The aim is to find the pressure at which HfTi2MoN4 (P3m1) has a mean nearest-neighbour distance of 2.1400 Å, within 0.0007 Å. The runs use PBE in GPAW 26.7.0. The possible settings are 0, 1.5, 3, 4.5 and 6 GPa. Values between them were not calculated.

The search starts at 0 GPa. This gives 2.1508 Å.
The last result was too high. In general, pressure usually brings the atoms closer together. This led to 3 GPa as the next setting, with a result of 2.1438 Å.
By a linear estimate, the target lies at about 4.6 GPa. The run is made at 4.5 GPa, the nearest possible setting. It yields 2.1404 Å.
The value is within the tolerance of the target, so the search stopped.